### Selecting from crystals of space group P-62m by longitudinal speed of sound

We seek, among 8 crystals of space group P-62m, a crystal whose longitudinal speed of sound is 6.694 km/s to within 0.070 km/s. Each candidate is calculated in turn using SevenNet-l3i5 in SevenNet. Known values of the mean atomic mass for the candidates are as follows.

| candidate | mean atomic mass (u) |
|---|---|
| Sc3TiO6 | 28 |
| ZrNiP | 60 |
| Zr6In2Ni | 93 |
| Zr3Al3PdRh2 | 74 |
| ZrFeP | 59 |
| Mg6Si2B | 24 |
| FeRhGe | 77 |
| ZrCoP | 60 |

Among crystals of space group P-62m, a higher mean atomic mass mostly goes with a lower longitudinal speed of sound, according to earlier results. The search uses this rule.

A first calculation, for Zr6In2Ni, yields a longitudinal speed of sound of 4.207 km/s.

The result is below target, so a lower mean atomic mass is called for. Mg6Si2B has 24 u and comes out at 6.640 km/s.

The search therefore ends with this crystal.